### Mean nearest-neighbour distance of Rb2TeBr3Cl3 (R3m) as a function of strain along [11-20] under uniaxial stress

We search for the strain along [11-20] under uniaxial stress that brings the mean nearest-neighbour distance of Rb2TeBr3Cl3 (R3m) to 2.8750 Å ± 0.0006 Å, using PBEsol in CP2K. Calculations are available only at 0, +1.5, +3 and +4.5 %.

We start at 0 % and obtain 2.8774 Å. Too high a value from the first run, made at the outermost setting, leaves one side to search. Running +1.5 % next yields 2.8762 Å.

A straight line through the two latest results crosses the target at roughly +3.0 %. With +3 % as the nearest available setting, the run gives 2.8748 Å. This meets the target within the tolerance, which ends the search.